### Finding the biaxial strain in the (001) plane at which Cu (fcc) reaches a chosen volume per atom

In this exercise we ask at which biaxial strain in the (001) plane the volume per atom of Cu (fcc) reaches 11.961 Å³, within 0.010 Å³. We answer the question with PBE calculations in VASP. The calculations in this exercise can only be run at the following settings: -2.25, -1.5, -0.75 and 0 %.

A first run at 0 % gives a value of 11.994 Å³.

Our current result is too high, and we know that stretching a crystal usually gives it more volume. This tells us which side of the range to search, and the next run, with -1.5 %, gives 11.868 Å³.

With the target enclosed by the runs at -1.5 % and 0 %, a setting between the two, -0.75 %, is the natural next step. It yields 11.933 Å³.

At this point the search stops without success: the settings -0.75 % and 0 % are adjacent, their results bracket the target of 11.961 Å³, and both lie outside the tolerance. The nearest result belongs to -0.75 % and is 11.933 Å³. A straight line through the two points crosses the target near -0.41 %.